This page follows a search among 12 crystals that contain hafnium for a density of 7.7 g/cm³, within 0.3 g/cm³. Each candidate gets its own PBEsol calculation in VASP.

For each candidate we already know the mean atomic mass, as listed below.

\begin{tabular}{lrr}
\hline
candidate & structure & mean atomic mass (u) \\
\hline
ZrHfCN & P3m1 & 73.9 \\
HfPt & CsCl type & 186.8 \\
HfTi2TaN4 & Pmm2 & 63.9 \\
HfTi3Si4 & Pmc2\_1 & 54.3 \\
Zr2HfC & P6\_3/mmc & 93.2 \\
HfTaNbN3 & Imm2 & 82.4 \\
ZrHf2V2S10 & R3m & 58.0 \\
HfCd2SnO6 & Cm & 61.8 \\
HfTiNi2Si2 & P-4m2 & 66.7 \\
HfSnO3 & cubic perovskite & 69.0 \\
HfTi5C3N3 & Cm & 41.3 \\
Hf2TiC3 & P2/m & 73.5 \\
\hline
\end{tabular}

Earlier results for crystals that contain hafnium show that those with a higher mean atomic mass mostly have a higher density. We use this to guide the choice.

We begin with HfTi5C3N3 and obtain a density of 6.9 g/cm³.

This is too low, so we move to a crystal with a higher mean atomic mass: HfTi3Si4, with 54.3 u. It gives 6.0 g/cm³.

The result for HfTi3Si4 moves away from the target, against the rule of thumb, so the mean atomic mass does not decide everything. We need a higher result, so we take Hf2TiC3, with a higher mean atomic mass of 73.5 u. The calculation gives 10.6 g/cm³.

A straight line through the last two results puts the target at a mean atomic mass of about 61.4 u. Of the crystals left, HfCd2SnO6 comes nearest, with 61.8 u. It gives 7.6 g/cm³.

That makes this crystal the one we want, and we stop here.